### Looking among crystals that contain oxygen for a set density

A density of 4.30 g/cm³, to within 0.20 g/cm³, is wanted from among 11 crystals that contain oxygen. The density is worked out in the unnamed plane-wave code with rVV10, one crystal at a time. The table lists the mean atomic mass of each candidate, which is already known.

| candidate | mean atomic mass (u) |
|---|---|
| Ge3SnO4 (I4mm) | 50.07 |
| Mg3GeO4 (Cm) | 26.19 |
| Nb2O5 (C2/m) | 37.97 |
| PbO (P6_3mc) | 111.60 |
| MoTeO6 (Pm) | 39.94 |
| PtO2 (CdI2 type) | 75.69 |
| TiTaMo2O8 (Pmm2) | 45.73 |
| CuSnO2 (P4mm) | 53.56 |
| SnPb5O6 (Pm) | 104.23 |
| NbBr2O (C2) | 67.18 |
| MnAlCl2O2 (Pmm2) | 30.80 |

Among crystals that contain oxygen, a higher mean atomic mass has mostly gone with a higher density in earlier results. The search uses this as a guide, within crystals that contain oxygen. Starting with MoTeO6, the result is 5.29 g/cm³. Above the target, so the search moves to a lower mean atomic mass. Mg3GeO4, with 26.19 u, gives 3.89 g/cm³. Linear estimate from the last two results: a mean atomic mass of about 30.22 u. The closest remaining candidate is MnAlCl2O2, at 30.80 u. It gives 3.24 g/cm³. For MnAlCl2O2, the result moved away from the target rather than towards it. Mean atomic mass is therefore not the whole story. The search continues. Since the value is too low, Nb2O5 is chosen for its higher mean atomic mass of 37.97 u. Its result is 4.38 g/cm³. That result meets the target of 4.30 g/cm³, and the search stops after four runs.